Here the question is at which biaxial strain in the (001) plane the volume per atom of AlGaInN3 (Cm) comes to 12.097 Å³ (within 0.010 Å³). Calculations with PBEsol in VASP provide the answer. Runs are available at -1.5, -1, -0.5 and 0 % and at no other settings.

At 0 %, the starting point, the result is 12.316 Å³. The value so far is too high. Since stretching a crystal usually gives it more volume, the next run moved to -0.5 %, which gave 12.242 Å³. A straight line through the last two runs reaches the target at about -1.48 %. The nearest available setting is -1.5 %, which gives 12.092 Å³. That result lies within the tolerance, and no further runs were needed. The search took three runs in total.

For reference, every run discussed so far is collected below in the order it was made.

\begin{tabular}{lr}
\hline
strain (\%) & volume per atom (Å³) \\
\hline
0 & 12.316 \\
-0.5 & 12.242 \\
-1.5 & 12.092 \\
\hline
\end{tabular}